To establish the biaxial strain in the (001) plane at which the mean nearest-neighbour distance of ZrHfSiGeO8 (I-4m2) equaled 1.7731 Å to within 0.0010 Å, a series of PET-MAD-S 1.6 calculations was run in UPET. Only the settings 0, +1.2, +2.4 and +3.6 % were available for the calculations.

The first run, at 0 %, gave 1.7563 Å. It is known that stretching a crystal usually moves its atoms apart. As the current value was too low, +2.4 % was tried next and yielded 1.7732 Å. This met the target of 1.7731 Å within the tolerance, completing the search after two runs. From interpolation between the runs, the exact target of 1.7731 Å was estimated at about +2.39 %.